For Si5GeN8 (I-4), the minimum direct gap depends on the pressure. The aim is a minimum direct gap of 6.222 eV, within 0.010 eV. We calculate it with PBE0@PBE in GPAW. The structures used here come from an earlier relaxation with PBEsol. Only the settings 0, 4, 8 and 12 GPa can be computed. Values between them are not available.

A first calculation at 0 GPa yields 6.115 eV.

The value from the first run is too low. That run used the outermost setting, so nothing lies further in that direction. We therefore turn to 8 GPa, and obtain 6.296 eV.

Drawing a straight line through the last two points, we expect the target near 4.7 GPa. The run at 4 GPa, the nearest setting, gives 6.222 eV.

This is within the tolerance. No further run is needed.